Using PBE in VASP 6.6.1, we look for the strain along [100] under uniaxial stress that brings the uniaxial stress of Nb3ZnNi (I4mm) to -1.0 GPa, within 0.2 GPa. We can run calculations at -1.6, -0.8, +0.8 and +1.6 % and at no other settings.

The search begins with a run at +0.8 %, giving 1.0 GPa.

The current value is too high. It is known that more stretching needs more tensile stress, so -0.8 % is the sensible next step. The run at -0.8 % gives -0.9 GPa. The result lies within the tolerance, which ends the search after two runs.